### Crystals that contain aluminium with a given formation energy

The formation energy of 10 crystals that contain aluminium is calculated one by one with r2SCAN in the unnamed code until one comes to −0.7990 eV/atom within 0.0900 eV/atom. Earlier calculations give the mean nearest-neighbour distance of each candidate, listed below.

| candidate | structure | mean nearest-neighbour distance (Å) |
|---|---|---|
| Ti3V3Al2C4 | P-3m1 | 2.1667 |
| Al4Ni5Cu | P4/mmm | 2.4592 |
| AlRu2Mo3 | P4/mmm | 2.7059 |
| Al2CoPd6 | Cm | 2.5675 |
| AlCuO2 | R-3m | 1.8716 |
| Li2AlGaO4 | C2/m | 1.9703 |
| Al4Pt | I4/mmm | 2.7337 |
| Al3InSb4 | R3m | 2.6885 |
| Ba2AlGa3O8 | P3 | 1.9481 |
| Mn3AlNi4 | Im-3m | 2.5185 |

The candidates are crystals that contain aluminium. Earlier results for crystals that contain aluminium indicate that a larger mean nearest-neighbour distance mostly comes with a higher formation energy, and this guides which candidate is tried.

The first candidate is Al2CoPd6, with a formation energy of −0.4937 eV/atom. The result exceeds the target. Next is Mn3AlNi4, whose mean nearest-neighbour distance is smaller at 2.5185 Å, and it gives −0.3835 eV/atom. Mn3AlNi4 does not follow the rule of thumb, and the mean nearest-neighbour distance evidently is not all that matters. The search goes on. The next candidate, Al4Ni5Cu, has a smaller mean nearest-neighbour distance of 2.4592 Å and gives −0.5461 eV/atom. This is too high, so a crystal with a smaller mean nearest-neighbour distance is next: Ti3V3Al2C4, with 2.1667 Å. It gives −0.7944 eV/atom. The value lies within the tolerance, so this crystal is the answer to the search.